Dependence of the minimum direct gap of WN2 (Fd-3m) on strain along [001] under uniaxial stress

The strain along [001] under uniaxial stress required for the minimum direct gap of WN2 (Fd-3m) to reach 0.640 eV, within a tolerance of 0.004 eV, is located by a series of PBE runs in CP2K 2026.2. The search was confined to the discrete settings 0, +1.5, +3 and +4.5 %.

At 0 %, a value of 0.723 eV is obtained. The value from the first run at an extreme setting was found to be too high, which left settings on one side only. +1.5 % was taken next and gave 0.699 eV. A linear estimate from the last two runs places the target near +5.2 %, so the closest available setting, +4.5 %, is used next and yields 0.640 eV. The search is concluded at +4.5 %, where 0.640 eV meets the target. Three runs were performed in total.